The question is which share of S replaced by Se brings the mean nearest-neighbour distance of NbCu3S4 (P-43m) to 2.431 Å, within 0.006 Å. Calculations with PBEsol in VASP answer it. The set of possible settings is limited to 0, 25, 50, 75 and 100 %.

At 0 %, the first result is 2.316 Å. The first setting lay at the edge of the range. The resulting value was too low. The search could only continue in one direction. It continued with 50 %. The value there is 2.341 Å. The direction was right, the step too short. So the search continues to 75 %. The result is 2.353 Å. The last step helped but fell short. At 100 %, further along, the result is 2.432 Å. The result lies within the tolerance. No further runs are needed. Between the runs, the value 2.431 Å would fall at roughly 99.7 %.